The density of InP (zinc blende) is to be brought to 4.598 g/cm³, within 0.006 g/cm³, by adjusting the biaxial strain in the (001) plane. All runs use vdW-DF-C09 in SIESTA 5.4.2. The runs were restricted to -1.5, -0.75, 0, +0.75 and +1.5 %, and no other settings can be evaluated.

The search begins at 0 %, which gives 4.662 g/cm³. At this stage the result is too high. It is known that stretching a crystal usually lowers its density. The search therefore moves to +1.5 %, where the value is 4.602 g/cm³. This meets the target within the tolerance. The search concludes after two runs.